Calculations with UPET 0.3.1 at the PET-MAD-S 1.6 level were carried out candidate by candidate to find which of 10 crystals that contain niobium has a formation energy of -0.924 eV/atom within 0.070 eV/atom. Table entries below give the volume per atom of each candidate as known from earlier calculations.

| candidate | structure | volume per atom (Å³) |
|---|---|---|
| HfNbP2 | P-3m1 | 17.1 |
| TiTa2NbN4 | R3m | 10.5 |
| NbMo5 | Cmmm | 16.1 |
| NbRu2Mo | P4/mmm | 15.2 |
| NbW2Si6 | C2/m | 13.7 |
| Ti6NbN7 | R-3m | 9.7 |
| ZrNbSiGe | Pmm2 | 17.5 |
| Zr2HfTiNb2N6 | Amm2 | 11.2 |
| Hf2Nb2C3N | R3m | 11.7 |
| NbPd2 | Immm | 15.6 |

Since earlier results for crystals that contain niobium show that a larger volume per atom mostly goes with a higher formation energy, the candidates are chosen with this in mind.

For the first candidate, TiTa2NbN4, the calculation gives -1.299 eV/atom.

As the result is too low, Hf2Nb2C3N was taken next because of its larger volume per atom, 11.7 Å³, and it gives -1.106 eV/atom.

A linear estimate from the last two results places the target near a volume per atom of 12.8 Å³. The closest remaining candidate is NbW2Si6, with 13.7 Å³. It gives -0.361 eV/atom.

The search therefore concludes without finding a suitable crystal. According to the guiding rule and the values obtained so far, the volume per atom of the wanted crystal should lie between 11.7 Å³ and 13.7 Å³, but every untried candidate lies outside this window. The nearest value, -1.106 eV/atom, was found for Hf2Nb2C3N.